To find a minimum direct gap of 2.4 eV, within 0.1 eV, among 13 crystals that contain nitrogen, I ran vdW-DF-C09 calculations in SIESTA 5.4.2 for one candidate after another. From earlier calculations, the mean nearest-neighbour distance is already available for all candidates:

| candidate | mean nearest-neighbour distance (Å) |
|---|---|
| NaN3 (R-3m) | 1.525 |
| LiSiNO (Pca2_1) | 1.732 |
| ZrNCl (R-3m) | 2.332 |
| Ca2HN (P-3m1) | 2.447 |
| ZrNF (half-Heusler) | 2.240 |
| TiNF (half-Heusler) | 2.117 |
| LiH2N (I-4) | 1.311 |
| LiH2N (Fddd) | 1.308 |
| YSc2In2N5 (I4mm) | 2.270 |
| HfNF (half-Heusler) | 2.223 |
| ScBN2 (R3m) | 1.707 |
| YIn2N3 (Immm) | 2.343 |
| ScAlN2 (P4/mmm) | 2.153 |

Among crystals that contain nitrogen, a larger mean nearest-neighbour distance has generally gone together with a smaller minimum direct gap in earlier results. The selection here is guided accordingly.

For the first candidate, LiH2N (I-4), the minimum direct gap comes out as 3.4 eV.

That is too high, so the next candidate should have a larger mean nearest-neighbour distance: NaN3, at 1.525 Å. It gave 4.2 eV.

This result for NaN3 runs against the expected trend, so the mean nearest-neighbour distance cannot be relied on entirely. Since the result is above the target, I chose a crystal with a larger mean nearest-neighbour distance, namely TiNF (2.117 Å), which gave 2.3 eV.

With this result, the crystal sought has been found, after three runs.